Which of 13 crystals of space group R-3m that contain sulfur has a mean nearest-neighbour distance of 2.5815 Å, within 0.0200 Å? The mean nearest-neighbour distance is calculated with PBEsol in SIESTA, one candidate at a time. The following table gives the known mean atomic mass of every candidate.

| candidate | mean atomic mass (u) |
|---|---|
| Mg6ZnS7 | 31 |
| Mg4SnSe3S2 | 52 |
| Pb5Se3S2 | 134 |
| Rh3Sn2S2 | 87 |
| Sn2SeS3 | 69 |
| InTlS2 | 96 |
| Mg3Sn2S2 | 53 |
| KBiS2 | 78 |
| Sn2TeS3 | 77 |
| CdPb3Te2S2 | 132 |
| HfSn3S8 | 66 |
| Hf3SnS8 | 76 |
| TaHgS2 | 111 |

Within crystals of space group R-3m that contain sulfur, the mean nearest-neighbour distance has mostly been larger where the mean atomic mass is higher, according to earlier results. This rule, limited to crystals of space group R-3m that contain sulfur, steers the choice of candidates. For InTlS2, the first candidate, the calculated mean nearest-neighbour distance is 2.7778 Å. That is too high, so the next candidate has a lower mean atomic mass: HfSn3S8, with 66 u. It gives 2.5682 Å. This crystal meets the target of 2.5815 Å, and the search stops after two runs.